## Finding the strain along [010] under uniaxial stress at which PdPtSe3S (P2_1) reaches a target band gap

We seek the strain along [010] under uniaxial stress at which the band gap of PdPtSe3S (P2_1) reaches 0.81 eV within 0.03 eV, using calculations with HSE06@PBE in GPAW 26.7.0. All crystal structures were relaxed beforehand with rev-vdW-DF2. Computations were restricted to -3, -1.5, 0, +1.5 and +3 %.

Starting at 0 %, the result is 0.98 eV. Too high, but with one run the direction is unknown. A second run at +1.5 % gives 0.81 eV. This is within tolerance of the target, and the search ends.